The question addressed is which of 12 crystals that contain tin has a band gap of 0.98 eV, within 0.10 eV. The band gap is calculated one candidate at a time with r2SCAN in the unnamed code. Prior to these calculations, all structures were relaxed with PBEsol.

Each candidate is listed below with its mean atomic mass, which was known beforehand.

```
candidate      structure  mean atomic mass (u)
Si5Ge2SnC4          P3m1                    38
Si2SnCO8            P3m1                    26
Cd2SiSnO6          Fm-3m                    47
Sn2Pb6Te2Se5S         Pm                   135
InAuPd2Sn2         P-3m1                   127
SnPbSeO2            I4mm                    87
SiSn3O8               C2                    43
PtSn4               Ccce                   134
Sn3CO8               R3m                    41
HgSnPb2Te4        P4/mmm                   156
Si6Ge7Sn              C2                    57
ZrSiSn2O8           P3m1                    40
```

The selection is guided by a trend seen in earlier results for crystals that contain tin: where the mean atomic mass is higher, the band gap is mostly smaller.

A first calculation was made for ZrSiSn2O8, giving 3.60 eV.

Since the result was too high, Sn2Pb6Te2Se5S was chosen next for its higher mean atomic mass of 135 u. A value of 0.42 eV was obtained.

Drawing a straight line through the last two results gives a mean atomic mass of about 118 u for the target. Among those left, InAuPd2Sn2 (127 u) is nearest, and it yielded 0.00 eV.

The result for InAuPd2Sn2 moved away from the target, against the rule of thumb, so the mean atomic mass is evidently not all that counts. The search was continued. Since the result was too low, SnPbSeO2 was chosen next for its lower mean atomic mass of 87 u. A value of 0.00 eV was obtained.

To bring the result up, a candidate with a lower mean atomic mass is needed. The next calculation is for Cd2SiSnO6, with a mean atomic mass of 47 u, and gives 0.75 eV.

Since the result was too low, Sn3CO8 was chosen next for its lower mean atomic mass of 41 u. A value of 0.95 eV was obtained.

This crystal is therefore taken to be the one sought, and the search is concluded after six runs.